### Finding the number of layers that gives CdCl2 (R-3m) its wanted minimum direct gap

The task: find the number of layers that gives CdCl2 (R-3m) a minimum direct gap of 5.000 eV, within 0.020 eV. We use HSE06@PBE in GPAW. We use crystal structures that r2SCAN+D3(BJ) relaxed beforehand. The available runs use 1, 2, 3 and 5 layers, and nothing lies in between.

The search begins at 5 layers, which gives 4.938 eV.

The search starts at the end of the available range, but the value there is too low. As a result, every remaining candidate lies on one side, and 3 layers comes next. It yields 5.008 eV.

The search ends here, since the result matches 5.000 eV within the tolerance.